I want the volume per atom of PdTe2 (CdI2 type) to come to 23.9 Å³, within 0.1 Å³, and I search for the pressure that achieves this with PBEsol calculations in the unnamed plane-wave code. Keep in mind that the calculations cover just 0, 1, 2 and 3 GPa. Values in between were not computed.

My first run, at 3 GPa, gives 23.0 Å³. With the value too low, I look at what we know: pressure lowers the volume per atom. This points me to 1 GPa, and that run gives 23.6 Å³.

I fit a straight line to the last two runs and read off about 0.0 GPa. The run at 0 GPa, the nearest available setting, gives 23.9 Å³. That is close enough to 23.9 Å³, and the search ends.